## Tuning the density of states near the Fermi level of CoSi (P2_13) by share of Si replaced by Al

We search for the share of Si replaced by Al that brings the density of states near the Fermi level of CoSi (P2_13) to 0.95 states/eV per atom, with a tolerance of 0.02 states/eV per atom. Each run uses PBEsol in the unnamed code. The choice of settings is limited to 37.5, 50, 75 and 100 %.

A first run at 37.5 % returns 0.63 states/eV per atom. The first result, taken at an end of the range, was too low. This leaves only one direction open. Running with 75 % gives 0.86 states/eV per atom. From the last two runs, a linear estimate gives roughly 90 %. The nearest setting is 100 %, with a result of 0.94 states/eV per atom. The result lies within the tolerance, and the target of 0.95 states/eV per atom is met after three runs.